To find which of 11 crystals that contain selenium reaches a density of 6.480 g/cm³ within 0.100 g/cm³, the candidates are calculated one by one with r2SCAN in VASP.

The following table gives the known mean atomic mass of every candidate.

```
candidate      structure  mean atomic mass (u)
InPbSe2           P4/mmm                   120
NaAgSe            P4/nmm                    70
Hf2Te3Se              Pm                   136
Ru3Pb2Se2           R-3m                   125
Sn4Pb2Se5S            Cm                   110
Mg4SnSe3S2          R-3m                    52
CdPb3Te2Se2         R-3m                   143
CsYHgSe3            Cmcm                   110
MgZnSe2           Pmc2_1                    62
CuAgHgGeSe4         Aem2                    95
Li4Mg2Sn2SeS7         P1                    39
```

Within crystals that contain selenium, earlier results show that the density is mostly higher where the mean atomic mass is higher. This tendency guides the selection.

Starting with CuAgHgGeSe4, the calculation gives 6.294 g/cm³. The result is too low, so the next candidate should have a higher mean atomic mass: Sn4Pb2Se5S, at 110 u, which gives 6.492 g/cm³. With this result inside the tolerance, the search among crystals ends after two runs.